The question for TiMnP2 (P-3m1) is at which share of Ti replaced by Nb its lattice parameter c reaches 5.768 Å, within 0.010 Å. We answer it with SevenNet-0 calculations in SevenNet. We cannot choose the setting freely, because runs are possible only at 0, 33.3, 66.7 and 100 %.

We start at 66.7 % and obtain 6.009 Å. We are above the target, and with only one run the way forward is not clear. At 0 % the value is 5.771 Å. With this value inside the tolerance, the search is complete after two runs.